Here I determine, with MACE-MPA-0 calculations in MACE 0.3.16, the strain along [1-100] under uniaxial stress at which Ti2MoCN2 (P-3m1) has a volume per atom of 10.056 Å³ within 0.006 Å³. The available settings are 0, +0.8, +1.6 and +2.4 %, and I have no runs between them.

I start at 0 %, which gives 9.987 Å³. The value so far is too low. Since stretching a crystal usually gives it more volume, I moved to +0.8 %, which gave 10.019 Å³. From a straight line through the last two points, the target should lie at about +1.72 %. The closest setting I can use is +1.6 %, and it gives 10.059 Å³. This result is within the tolerance, which ends the search after three runs.